We seek, among 16 films that contain aluminium, a crystal whose minimum direct gap is 1.8 eV to within 0.1 eV. Each candidate is calculated in turn using LDA in VASP 6.6.1. Earlier calculations give the following values of mean nearest-neighbour distance for the candidates.

| candidate | crystal structure | film | mean nearest-neighbour distance (Å) |
|---|---|---|---|
| AlP(10-10) | wurtzite | 10.0 Å | 2.311 |
| AlInS3(10-10) | P6_3/mmc | 10.2 Å | 2.376 |
| AlGa2P3(11-20) | P3m1 | 3.8 Å | 2.269 |
| AlN(10-10) | wurtzite | 5.4 Å | 1.785 |
| Al2Ga2In2As5P(11-20) | – | 8 Å, P at the surface | 2.426 |
| AlGaPN(11-20) | P3m1 | 3.5 Å | 1.964 |
| AlIn4As2P3(11-20) | R3m | 6.2 Å | 2.483 |
| NbAlO4(010) | Cmmm | 9.7 Å | 1.889 |
| Al3As2P(100) | I-4m2 | 5.9 Å | 2.386 |
| Al5InSb6(10-10) | P31m | 6.5 Å | 2.648 |
| GaAlSb2(11-20) | R3m | 4.3 Å | 2.592 |
| Al2InAs3(100) | I-4m2 | 6.1 Å | 2.475 |
| AlGa4P5(11-20) | R3m | 5.7 Å | 2.319 |
| AlAs(110) | zinc blende | 12.2 Å | 2.428 |
| InAlSb2(11-20) | R3m | 4.4 Å | 2.653 |
| Al3GaO6(0001) | – | 9 Å, Ga at the surface | 1.807 |

Among films that contain aluminium, a larger mean nearest-neighbour distance mostly goes with a smaller minimum direct gap, according to earlier results. The search uses this rule.

A first calculation, for Al2Ga2In2As5P(11-20), yields a minimum direct gap of 1.3 eV.

The result falls short of the target. We therefore choose AlGa2P3(11-20), whose mean nearest-neighbour distance is smaller (2.269 Å), and obtain 2.0 eV.

A straight line through the last two results puts the target at a mean nearest-neighbour distance of about 2.314 Å. Of the remaining candidates, AlP(10-10) comes nearest (2.311 Å). It gives 1.8 eV.

At 1.8 eV, AlP(10-10) fulfils the condition, and the search is complete after three runs.